## Searching crystals of space group Imm2 for a wanted transverse speed of sound

Which of 14 crystals of space group Imm2 has a transverse speed of sound of 4.2 km/s, within 0.1 km/s? To find out, we calculate the transverse speed of sound with SevenNet-0 in SevenNet 0.13.0, one candidate at a time.

The table below gives the known mean atomic mass of each candidate.

| candidate | mean atomic mass (u) |
|---|---|
| Cd3Cu4O7 | 50.24 |
| Li4Ag4SO3 | 44.94 |
| Nb2CO | 53.46 |
| ZrTiNbN3 | 45.67 |
| Al2In3As5 | 77.30 |
| NbAlO4 | 30.65 |
| Cd2HgS3 | 86.93 |
| Nb2CN | 52.96 |
| ZrTi2NbO8 | 33.99 |
| TiNbO4 | 34.13 |
| Mg2Zn2SiGeO8 | 29.15 |
| Cd2HgSe3 | 110.39 |
| HfWSiGeO8 | 49.25 |
| Cd2HgTe3 | 134.70 |

Our choice was guided by earlier results for crystals of space group Imm2, which show that those with a higher mean atomic mass mostly have a lower transverse speed of sound.

1. Our first choice is Cd2HgSe3, with a calculated transverse speed of sound of 1.4 km/s.
2. That is too low. The next candidate should have a lower mean atomic mass, so we choose NbAlO4, with 30.65 u, and obtain 3.1 km/s.
3. The result is below the target. Following the rule of thumb, we turn to a lower mean atomic mass and try Mg2Zn2SiGeO8 (29.15 u), which gives 4.1 km/s.

The crystal Mg2Zn2SiGeO8 meets the target with 4.1 km/s, after three runs.